Which of 15 crystals of space group P1 has a band gap of 1.80 eV, within 0.10 eV? Candidates are calculated one at a time with PBE in SIESTA 5.4.2. Each candidate's volume per atom, as obtained in earlier calculations, is given here.

```
candidate      volume per atom (Å³)
Mg5ZnHg2Se4S4                 26.01
Co2Ni2Si3Ge                   12.46
AlIn5SbAs3N2                  24.63
MgZn2HgSe2S2                  24.82
AlIn5SbAs3P2                  28.91
Mg3CdSi2Ge2N8                 12.01
Zn4AsPH2O10                   11.42
Mg4Hf2SiSnN8                  13.56
Cs4GaB3Se12                   32.04
Zn3CdHg2S6                    23.47
SiGeC2O8                      12.24
Ba3SrIn4O10                   17.38
BaSr3In4O10                   16.63
MgSi2Ge2Sn3N8                 13.47
Li2AsPSe4                     22.57
```

For crystals of space group P1, the band gap is mostly smaller where the volume per atom is larger, according to earlier results. The next candidate is chosen on this basis.

BaSr3In4O10 comes first and gives 1.02 eV.

This is too low, so the next candidate has a smaller volume per atom: Zn4AsPH2O10, with 11.42 Å³. It gives 2.72 eV.

The last two results give a linear estimate of about 14.24 Å³ for the volume per atom, so Mg4Hf2SiSnN8, at 13.56 Å³, is next. It gives 2.25 eV.

The search ended without a match. Based on the results so far and the search rule, the wanted crystal should have a volume per atom between 13.56 Å³ and 16.63 Å³, but no untried candidate falls in that range. The closest result was that of Mg4Hf2SiSnN8, at 2.25 eV.